This section searches for the pressure at which In2Ag9Au (Cmmm) has a lattice parameter a of 5.745 Å, within 0.010 Å. The runs use PET-OMat-S in UPET. Results are available for 0, 3, 6 and 12 GPa, and nowhere in between.

The first run, at 0 GPa, gives 5.963 Å. It is known that pressure usually shortens the lattice parameters. With the current value too high, the next setting is 3 GPa, and it gives 5.895 Å. Following a straight line through the last two points, the target should be reached near 9.6 GPa. At 12 GPa, the closest available setting, the result is 5.743 Å. This is within the tolerance, so the search ends here.

For reference, the runs described above appear in the following table in the sequence in which they were performed.

| pressure (GPa) | a (Å) |
|---|---|
| 0 | 5.963 |
| 3 | 5.895 |
| 12 | 5.743 |